Selection of a crystal from crystals that contain selenium by its band gap

A crystal with a band gap of 0.89 eV, to within 0.03 eV, is to be found among 11 crystals that contain selenium. Each candidate is calculated in turn with PBEsol+D3 in SIESTA 5.4.2. Prior to these calculations, all structures were relaxed with PBE+D3(BJ).

Known values of the mean atomic mass for the candidates are given in the following table.

| candidate | mean atomic mass (u) |
|---|---|
| GaIn2Se2S (Cm) | 81.56 |
| SnSeS (P3m1) | 76.58 |
| Sn2Se3S (C2/m) | 84.40 |
| Se5S4 (P1) | 58.12 |
| Se8S (P1) | 73.76 |
| As2Se3 (C2/m) | 77.35 |
| Ga2TeSe (P3m1) | 86.50 |
| GeSn4Se10 (P-3m1) | 89.15 |
| Bi4Se3 (R-3m) | 153.26 |
| Ga4Se3S (P-6m2) | 68.48 |
| In2SeS (P-3m1) | 85.17 |

In the earlier results for crystals that contain selenium, the band gap was mostly smaller for crystals whose mean atomic mass is higher. This trend guided the order in which candidates were examined. For the first candidate, SnSeS, a value of 0.67 eV is found. The last value lies below the target. Moving to a lower mean atomic mass, Se5S4 (58.12 u) is calculated, and 0.90 eV is obtained. The target 0.89 eV is thereby met, so this crystal was taken as the one looked for.